Among 10 crystals of four elements, we are looking for one with a minimum direct gap of 0.51 eV, within 0.07 eV. We compute the minimum direct gap for one crystal after another, using PBE+D3(BJ) in VASP.

From earlier calculations, we already know the volume per atom of each candidate:

```
candidate,structure,volume per atom (Å³)
NaP2HO6,R32,7.35
ZrHfI4Cl4,P2,34.29
WMoSe2S2,P-3m1,18.56
Si3GeC2O4,C2,11.09
Mo4TeSe4S3,Pm,19.27
CuBiSbCl,P3m1,29.41
LiNbSb2O6,P4mm,14.42
Cs2Zn3TeN2,P6/mmm,29.66
CaMgH4O4,C2/m,9.27
GaBiCS,R3m,22.12
```

To choose the next candidate, we lean on earlier results for crystals of four elements, which show that those with a larger volume per atom mostly have a smaller minimum direct gap. We start with LiNbSb2O6, and its minimum direct gap comes out as 1.13 eV. Too high. Mo4TeSe4S3, whose volume per atom is 19.27 Å³, is larger in volume per atom and gives 1.10 eV. The result exceeds the target, so a larger volume per atom is needed. GaBiCS has 22.12 Å³ and gives 1.56 eV. With GaBiCS we actually got further from the target, which the rule of thumb didn't predict. Clearly the volume per atom doesn't decide everything. Being above the target, this result leads us to Cs2Zn3TeN2, which has a larger volume per atom of 29.66 Å³. The calculation returns 0.53 eV. This is the crystal we were looking for, so the search ends here.